**Finding a target density among crystals that contain titanium**

Which of 11 crystals that contain titanium has a density of 10.763 g/cm³, within 0.200 g/cm³? I calculate the density with r2SCAN in VASP 6.6.1, one candidate at a time. The mean atomic mass is known for all candidates. The table below shows it.

| candidate | structure | mean atomic mass (u) |
|---|---|---|
| TiTaAl5Co | P4/mmm | 53 |
| TiSnPbC | P3m1 | 96 |
| Ti2AlAuO6 | P4/mmm | 42 |
| TiSb | zinc blende | 85 |
| Hf2Ti2CN3 | R3m | 63 |
| TiSi2GeO8 | Imm2 | 25 |
| HfTiMoSi6 | P2 | 55 |
| Ti3TlN | Pm-3m | 72 |
| TiTa | P4/nmm | 114 |
| ZrTi2N3 | P-3m1 | 38 |
| ZrHfTiSiO8 | I-4 | 39 |

In earlier results for crystals that contain titanium, the mean atomic mass and the density mostly rise together: a higher mean atomic mass usually means a higher density. I let this guide the search.

Starting with Ti3TlN, I find 8.144 g/cm³.

Too low. The next candidate should have a higher mean atomic mass, so I pick TiTa (114 u), which gives 10.737 g/cm³.

That fits 10.763 g/cm³ within the tolerance, and the search ends after two runs.